Calculations with PET-OMAD-S in UPET 0.3.1 are used to find the share of Ba replaced by Sr at which the mean nearest-neighbour distance of BaS (rock salt) equals 3.17 Å to within 0.01 Å. Runs can only be made at the following settings: 0, 25, 75 and 100 %.

The initial calculation is made at 25 % and returns 3.13 Å.
The value falls short of the target. To establish which way to go, a run at 100 % follows. It gives 2.98 Å.
A straight line through the two latest points meets the target near 5 %, so 0 % is chosen. Result: 3.17 Å.
This is within tolerance of the target, and the search ends.